Which of 13 crystals that contain magnesium has a band gap of 3.28 eV, within 0.20 eV? The band gap is calculated for one candidate at a time with PBE0@PBE in GPAW. Lattice and atomic positions were taken from an earlier relaxation carried out with PBEsol. The table gives the known mean atomic mass of all candidates.

| candidate | structure | mean atomic mass (u) |
|---|---|---|
| MgZnSe2 | R-3m | 61.9 |
| MgPbSe2 | R-3m | 97.4 |
| K2MgCl2F2 | I4/mmm | 30.2 |
| MgZn2S3 | I-4m2 | 41.9 |
| CsKMgSe2 | P-4m2 | 70.9 |
| MgCd2Te3 | Imm2 | 105.3 |
| Na2MgSe2 | Ibam | 45.6 |
| KMgBO3 | P6_3/mmc | 20.4 |
| Sr2MgH6 | P-3m1 | 22.8 |
| Mg2Ag4Ge2Te5S3 | P1 | 85.0 |
| MgGa2O4 | Imma | 32.5 |
| MgGeP2 | Pna2_1 | 39.7 |
| MgHfO3 | R32 | 50.2 |

In earlier results for crystals that contain magnesium, those with a higher mean atomic mass mostly had a smaller band gap. This trend is used to decide which candidate to try next.

Candidate 1 is MgPbSe2, giving 1.70 eV. The value is too low, so the search turns to a lower mean atomic mass: CsKMgSe2, at 70.9 u, gives 3.19 eV. This value satisfies the tolerance, and the search among the crystals stops with this one.